### Finding a target shear modulus within crystals that contain zirconium

The search covers 11 crystals that contain zirconium. Goal: a shear modulus of 77 GPa, within 2 GPa. Each candidate is run separately with SevenNet-0 in SevenNet.

Known from earlier calculations, the formation energy values of the candidates are as follows.

```
candidate           formation energy (eV/atom)
ZrTiInN (P-6m2)                         -1.103
ZrGeO4 (P2_12_12)                       -2.421
ZrHf5N6 (C2/m)                          -1.777
Sr2ZrIrO6 (P4/mmm)                      -2.390
ZrMoN2 (P4/nmm)                         -0.943
ZrCoRuSi2 (I-4m2)                       -0.802
ZrHfTaN3 (P3m1)                         -1.484
Zr3Ti3Al2Ni (Amm2)                      -0.305
MgZr2O5 (Cmcm)                          -3.187
Zr6ZnCo (Pm-3)                          -0.023
Sr2ZrTaO6 (P4/mmm)                      -3.050
```

The choice rests on earlier results for crystals that contain zirconium. There, the shear modulus is mostly lower where the formation energy is higher.

To begin, ZrCoRuSi2 was calculated. It gives 49 GPa.

The last result is below the target, so the search moves to a lower formation energy. ZrHf5N6, with -1.777 eV/atom, gives 93 GPa.

Linear estimate from the last two results: a formation energy near -1.422 eV/atom. Of the remaining candidates, ZrHfTaN3, at -1.484 eV/atom, comes nearest. Result: 78 GPa.

Done in three runs: this crystal is the one that was looked for.